The objective was a density of 5.652 g/cm³ (tolerance 0.010 g/cm³) for GaCuSe2 (I-42d), adjusted through the biaxial strain in the (110) plane. Runs were done in VASP with r2SCAN. Only the settings -1.6, -0.8, 0, +0.8 and +1.6 % were available for runs.

The starting point was 0 %. The result was 5.536 g/cm³. The last result was too low. The next setting, −0.8 %, was chosen on the side indicated by the fact that stretching a crystal usually lowers its density. It gave 5.592 g/cm³.

A straight-line estimate through the last two results gave roughly −1.66 %. Rounded to the nearest available setting, −1.6 %, this yielded 5.647 g/cm³. This was within the tolerance, and the search ended after three runs.